To find which of 11 crystals of space group I-42d that contain oxygen reaches a band gap of 6.15 eV within 0.20 eV, the candidates are calculated in turn with r2SCAN in the unnamed code. Earlier calculations provide the mean nearest-neighbour distance for every candidate, as shown in the following table.

| candidate | mean nearest-neighbour distance (Å) |
|---|---|
| MgCdO2 | 2.028 |
| RbPH2O4 | 1.462 |
| GaAgO2 | 1.978 |
| TaNbGa2O8 | 1.965 |
| Mg2ZrO4 | 1.967 |
| LiAlO2 | 1.822 |
| SiO2 | 1.612 |
| TiSi3O8 | 1.624 |
| Zn2SiO4 | 1.730 |
| CO2 | 1.391 |
| SnO2 | 1.943 |

Previous results for crystals of space group I-42d that contain oxygen point to a common trend, in which candidates with a larger mean nearest-neighbour distance mostly have a smaller band gap. This trend is used to pick the next candidate. For the first candidate, Mg2ZrO4, the calculation gives 4.36 eV. To bring the value up, the next candidate should have a smaller mean nearest-neighbour distance. The choice is Zn2SiO4, at 1.730 Å, which gives 3.40 eV. Contrary to the rule of thumb, Zn2SiO4 lies further from the target than the previous candidate. This shows that the mean nearest-neighbour distance is not the only factor, and the search goes on. Because the value is too low, the search turns to RbPH2O4, which has a smaller mean nearest-neighbour distance (1.462 Å). The calculation gives 6.20 eV. This crystal is the one that was looked for, so the search ends here.